### Selecting one of the crystals of space group P-43m by its refractive index

This experiment searches 9 crystals of space group P-43m for a refractive index of 2.674, with a tolerance of 0.020. The refractive index of each candidate is obtained separately with LDA in VASP.

The candidates and their band gap, as obtained in earlier calculations, are set out below.

```
candidate  band gap (eV)
Na5Li3Te4          2.390
InB3N4             3.412
Mg3BeTe4           2.436
SiSn3C4            1.698
MgBe3Te4           1.923
GaAl3N4            3.354
Zn4SeS3            1.826
Zn4Se3S            1.424
Si3SnC4            1.735
```

The choice is guided by earlier results for crystals of space group P-43m: in most of them, a larger band gap is accompanied by a lower refractive index.

Na5Li3Te4 is calculated first, giving a refractive index of 2.147.

Too low. Moving to a smaller band gap, the search takes Zn4Se3S, whose band gap is 1.424 eV, and obtains 2.670.

This crystal is therefore the one sought, and no further candidates are examined.